We look for a crystal with a density of 4.2 g/cm³, within 0.2 g/cm³. There are 10 crystals of four elements to choose from. Each candidate is calculated on its own, with PET-MAD-S 1.6 in UPET 0.3.1.

The mean atomic mass of each candidate is already known. It is listed below.

| candidate | structure | mean atomic mass (u) |
|---|---|---|
| ZnHg2Te2S | Cm | 125.6 |
| Na2AlInCl6 | P4/mmm | 40.0 |
| Al4GaInN6 | P3m1 | 31.4 |
| CsRbTiF6 | P3m1 | 42.2 |
| InBPN | P3m1 | 42.7 |
| NaScAg2P2 | P-62m | 57.6 |
| Hf2Ta4WC7 | Cm | 96.3 |
| Na3Li3Br2Cl4 | C2/m | 32.6 |
| Al3GaSb2As2 | Cmm2 | 68.0 |
| In2BSb2As | Imm2 | 93.1 |

This rule holds for crystals of four elements in earlier results: if the mean atomic mass is higher, the density is mostly higher too. It guides the search.

First we calculate Na2AlInCl6. Its density is 2.4 g/cm³. This falls short. We try Al3GaSb2As2, with a higher mean atomic mass of 68.0 u. It gives 4.3 g/cm³. This is the crystal we were looking for.